A series of PBE calculations in CP2K was undertaken to establish the biaxial strain in its plane at which the mean nearest-neighbour distance of TaS2 (single layer) lies within 0.0010 Å of 2.4889 Å. Only the settings -1.5, -0.75, 0, +0.75 and +1.5 % are open to calculation in the present work.

The initial run was made at 0 % and produced 2.4760 Å. The value obtained so far is too low. Since stretching a crystal usually moves its atoms apart, the next run was made at +1.5 %, which gives 2.4892 Å. The search is therefore complete, having required two runs in total. If the runs are interpolated, 2.4889 Å exactly is expected at approximately +1.466 %.